# Search for a target band gap among crystals of space group Amm2

The band gap of 12 crystals of space group Amm2 is calculated one candidate at a time, with LDA in Quantum ESPRESSO, until one comes within 0.10 eV of 1.36 eV. For each candidate, the formation energy has been determined in earlier calculations:

| candidate | formation energy (eV/atom) |
|---|---|
| Hf2Ti7 | 0.01 |
| NbWB2 | −0.65 |
| ZrGeO3 | −2.64 |
| TiVSi4 | −0.52 |
| In4AsP3 | −0.21 |
| YAgS2O8 | −2.07 |
| Ta2NbCN2 | −1.16 |
| ZrTiPb2O6 | −2.72 |
| Ta2WCN2 | −1.00 |
| GeSnO3 | −1.54 |
| Al5In3As8 | −0.36 |
| MgZrO3 | −3.09 |

The choice was guided by a trend found in earlier results for crystals of space group Amm2: where the formation energy is higher, the band gap is mostly smaller.

The search begins with YAgS2O8, which gives 2.77 eV.

To lower the result, a candidate with a higher formation energy is selected: NbWB2 (−0.65 eV/atom), giving 0.00 eV.

The straight line through the two latest results indicates a formation energy of about −1.35 eV/atom. Among those left, GeSnO3, at −1.54 eV/atom, is nearest. It yields 1.40 eV.

This crystal is therefore the one sought.